We are looking for a Young's modulus of 221 GPa, within 6 GPa, among 12 crystals of space group I-4m2. The Young's modulus is calculated for one crystal at a time, with PET-MAD-S 1.6 in UPET. Here is the volume per atom of each candidate, taken from earlier calculations.

| candidate | volume per atom (Å³) |
|---|---|
| Mg3Hg2Te5 | 34.4 |
| Ga2InN3 | 12.7 |
| AlIn4As3P2 | 26.2 |
| Al2GaSb2As | 27.0 |
| Ga2InAs3 | 24.6 |
| AlIn2As3 | 26.4 |
| NbWO4 | 11.3 |
| AlCuAg2 | 15.1 |
| AlGa2Sb2N | 22.1 |
| Al2GaSbAs2 | 25.0 |
| AlIn2SbAs2 | 28.4 |
| Ga2InP3 | 22.0 |

Earlier results for crystals of space group I-4m2 show that those with a larger volume per atom mostly have a lower Young's modulus. We use this to guide the choice.

First up is Ga2InAs3, with a result of 87 GPa. Being below the target, the result points to a smaller volume per atom. For NbWO4 (volume per atom 11.3 Å³), the calculation gave 223 GPa. The result is close enough, so the search can stop here with this crystal.